There are 10 crystals of space group R-3m. We need one with a band gap of 1.360 eV within 0.060 eV. Each candidate is run separately with SCAN in VASP 6.6.1. Structures were not relaxed in these runs. They had been relaxed earlier with PBEsol.

For every candidate, the mean atomic mass is known in advance. It is given below.

| candidate | mean atomic mass (u) |
|---|---|
| K4BeSb2 | 58.4 |
| ScTlSe2 | 101.8 |
| LuTlS2 | 110.9 |
| K4BeP2 | 32.5 |
| FePd | 81.1 |
| PdPt3 | 172.9 |
| Ga2TeSe | 86.5 |
| K4BeAs2 | 45.0 |
| FeNi | 57.3 |
| MgSiN2 | 20.1 |

Guide for the choice: among crystals of space group R-3m, a higher mean atomic mass has mostly come with a smaller band gap in earlier results.

First candidate: FeNi. Its band gap is 0.000 eV. Too low. Next is a crystal with a lower mean atomic mass: MgSiN2, at 20.1 u. It gives 5.017 eV. Linear estimate from the last two results: mean atomic mass near 47.2 u. Closest remaining candidate: K4BeAs2, at 45.0 u. Result: 1.319 eV. This is the crystal in question, and the search is done.